# The formation energy of crystals of space group P-3m1 that contain sulfur: finding a suitable crystal

The problem is to find which of 17 crystals of space group P-3m1 that contain sulfur has a formation energy of -0.554 eV/atom, within 0.050 eV/atom. The formation energy is calculated with rev-vdW-DF2 in Quantum ESPRESSO, for one candidate at a time.

Each candidate's mean atomic mass is known already, and the table below lists it.

```
candidate   mean atomic mass (u)
Mo4SeS                     82.47
WMoS4                      68.01
Sn5Se6S4                   79.71
TiTaS4                     59.51
Zr2Te3S                    99.55
Ga2Pb2S5                   79.35
HfWTe3S                   129.53
Bi4SeS                    157.83
WSeS                       98.29
ZrTiSe2S2                  60.19
GeBi2Sb2S7                 79.88
Al2SeS                     41.25
Al2Ge2S5                   39.95
ZrPtS4                     69.09
Ga2SeS                     62.62
ZrTiS4                     44.56
PtSnS4                     73.67
```

Earlier results for crystals of space group P-3m1 that contain sulfur show that those with a higher mean atomic mass mostly have a higher formation energy as well. This guides the choice of the next candidate.

The search starts at ZrPtS4, whose calculated formation energy is -1.099 eV/atom.

Too low a value calls for a higher mean atomic mass. The next candidate is Zr2Te3S, at 99.55 u, and it yields -0.970 eV/atom.

As the result is too low, we proceed to HfWTe3S, whose mean atomic mass of 129.53 u is higher. The calculation gives -0.575 eV/atom.

The result matches the target of -0.554 eV/atom within the tolerance, so this is the crystal we were looking for.